Among 14 films that contain niobium, which one has a density of states near the Fermi level of 0.765 states/eV per atom to within 0.030 states/eV per atom? I find out by calculating candidates one by one with PBE, in VASP 6.6.1. For each candidate, the table gives its mean nearest-neighbour distance from earlier calculations.

```json
[
  {"candidate": "Ti2Nb(11-20)", "crystal structure": "–", "film": "9 Å, Nb at the surface", "mean nearest-neighbour distance (Å)": 2.77},
  {"candidate": "TaNbW2(001)", "crystal structure": "C2/c", "film": "9.2 Å", "mean nearest-neighbour distance (Å)": 2.71},
  {"candidate": "Nb2MnSi6(001)", "crystal structure": "C222", "film": "13.1 Å", "mean nearest-neighbour distance (Å)": 2.50},
  {"candidate": "TaNbTeC(100)", "crystal structure": "Imm2", "film": "4.8 Å", "mean nearest-neighbour distance (Å)": 2.26},
  {"candidate": "TaNbC2(11-20)", "crystal structure": "P-6m2", "film": "5.6 Å", "mean nearest-neighbour distance (Å)": 2.09},
  {"candidate": "NbW(010)", "crystal structure": "Cmmm", "film": "20.5 Å", "mean nearest-neighbour distance (Å)": 2.77},
  {"candidate": "HfTaNbC3(110)", "crystal structure": "I4mm", "film": "6.8 Å", "mean nearest-neighbour distance (Å)": 2.19},
  {"candidate": "NbW2Si6(100)", "crystal structure": "C2/m", "film": "8.0 Å", "mean nearest-neighbour distance (Å)": 2.56},
  {"candidate": "TiNbCN(11-20)", "crystal structure": "R3m", "film": "7.7 Å", "mean nearest-neighbour distance (Å)": 2.08},
  {"candidate": "TaNbN2(010)", "crystal structure": "Pmc2_1", "film": "11.5 Å", "mean nearest-neighbour distance (Å)": 2.03},
  {"candidate": "Ti4NbN5(001)", "crystal structure": "Immm", "film": "15.2 Å", "mean nearest-neighbour distance (Å)": 2.07},
  {"candidate": "Ta2NbCN2(010)", "crystal structure": "Amm2", "film": "13.8 Å", "mean nearest-neighbour distance (Å)": 2.07},
  {"candidate": "NbW4(0001)", "crystal structure": "R-3m", "film": "13.9 Å", "mean nearest-neighbour distance (Å)": 2.67},
  {"candidate": "NbMo2(100)", "crystal structure": "Fmmm", "film": "8.0 Å", "mean nearest-neighbour distance (Å)": 2.58}
]
```

I choose candidates with the help of earlier results for films that contain niobium: in these, the mean nearest-neighbour distance and the density of states near the Fermi level mostly rise together, so a larger mean nearest-neighbour distance points to a higher density of states near the Fermi level. I start with Ta2NbCN2(010) and obtain 0.400 states/eV per atom. The value falls short of the target. Next comes Nb2MnSi6(001), with a larger mean nearest-neighbour distance of 2.50 Å, and it gives 0.511 states/eV per atom. Too low. I therefore pick TaNbW2(001), whose mean nearest-neighbour distance is larger at 2.71 Å, and obtain 0.817 states/eV per atom. Drawing a straight line through the two latest results, I expect the target at a mean nearest-neighbour distance of roughly 2.67 Å. Among those left, NbW4(0001), at 2.67 Å, is nearest, and I obtain 0.745 states/eV per atom. So this is the crystal the search was meant to find.